Here the task is to tune the biaxial strain in the (010) plane until the volume per atom of MgZn3O4 (Pm) is 12.045 Å³, within 0.010 Å³. The runs are done with r2SCAN in VASP 6.6.1. The available runs cover -0.75, 0, +0.75 and +1.5 %, and no other settings.

The calculation at 0 % comes out at 11.840 Å³.

We move to +1.5 %, since the value so far is too low and stretching a crystal usually gives it more volume. This run gives 12.043 Å³.

This lies within the tolerance of the target, so no further runs are needed.